Tuning the lattice parameter c of In4I2BrCl (Cm) by varying the pressure

I wanted to know at which pressure the lattice parameter c of In4I2BrCl (Cm) would come to 9.0382 Å, within 0.0080 Å. This was worked out with PBEsol calculations in VASP. Calculations could be done only for the settings 0, 0.5, 1 and 1.5 GPa, and no values between or beyond these were available.

The first run, at 0 GPa, gave 9.1516 Å. At this point the value was too high. From physics, pressure usually shortens the lattice parameters. Following this, 0.5 GPa was run next and gave 9.0919 Å.

A straight line through the last two runs reached the target at about 0.95 GPa. The nearest available setting was 1 GPa, which gave 9.0368 Å. This result was close enough to the target of 9.0382 Å, and the search was stopped after three runs.